Calculations with LDA in the unnamed code are used to find the biaxial strain in the (10-10) plane at which MgSc4Al2Cd (R-3m) has a density of 4.04 g/cm³. A deviation of up to 0.01 g/cm³ is accepted. Only -3, -2, -1 and 0 % are possible as settings for the runs.

Starting at 0 %, the calculation gives 3.95 g/cm³.

So far the result is too low. It is known that stretching a crystal usually lowers its density. This points to -1 % as the next setting, which gives 4.01 g/cm³.

The direction was right, but the step was too short. Going further to -2 % gives 4.06 g/cm³.

No available setting meets the target. The neighbouring settings -2 % and -1 % give results on either side of 4.04 g/cm³, but both miss the tolerance. Closest is -2 %, at 4.06 g/cm³. Linear interpolation puts the target at about -1.6 %.